Using r2SCAN in the unnamed code, we work through 11 crystals of space group Pm-3m, one at a time, in search of a bulk modulus of 157 GPa within 9 GPa. The table below collects the mean nearest-neighbour distance of every candidate from earlier calculations.

| candidate | mean nearest-neighbour distance (Å) |
|---|---|
| ZnCd3O4 | 2.311 |
| Y3CuN | 2.564 |
| Sc3ZrN4 | 2.258 |
| K4I3Cl | 3.472 |
| Na3LiH4 | 2.324 |
| Al3InN4 | 2.125 |
| Lu4Se3S | 2.774 |
| Hf3NbC4 | 2.298 |
| CaSn3Se4 | 3.002 |
| Cd4S3O | 2.649 |
| Sn3PbS4 | 2.927 |

For crystals of space group Pm-3m, earlier results link a larger mean nearest-neighbour distance to a mostly lower bulk modulus, and the search relies on this link.

1. We begin with Sc3ZrN4, which gives 229 GPa.
2. The value exceeds the target, so we move to Y3CuN, whose mean nearest-neighbour distance of 2.564 Å is larger. It gives 88 GPa.
3. A straight line through the last two results puts the target at a mean nearest-neighbour distance of about 2.414 Å. Of the remaining candidates, Na3LiH4 comes closest, with 2.324 Å, and gives 26 GPa.
4. With Na3LiH4, the search moves away from the target instead of toward it, so the mean nearest-neighbour distance is not the only factor. We continue with Hf3NbC4, whose mean nearest-neighbour distance is smaller at 2.298 Å, because the last result is too low. This yields 263 GPa.
5. We continue with ZnCd3O4, whose mean nearest-neighbour distance is larger at 2.311 Å, because the last result is too high. This yields 156 GPa.

The result matches the target within the tolerance, which identifies this crystal as the one sought.